### Which strain along [100] under uniaxial stress brings the volume per atom of Si5GeC4 (Imm2) to its target value

At what strain along [100] under uniaxial stress does the volume per atom of Si5GeC4 (Imm2) come to 11.898 Å³, within 0.010 Å³? To answer this, we ran calculations with PBEsol in VASP 6.6.1 at a sequence of settings. The set of settings we were able to run comprises -2, -1, 0, +1 and +2 % and nothing else.

We began at +1 % and obtained 11.869 Å³. The value obtained so far was too low, and since stretching a crystal usually gives it more volume, the search moved to +2 %, which gave 11.917 Å³. The settings +1 % and +2 % are neighbours, and the target of 11.898 Å³ lies between their results, yet both miss it by more than the tolerance allows. The closest result came from +2 %, at 11.917 Å³, and a linear interpolation suggests the target would be reached at about +1.6 %.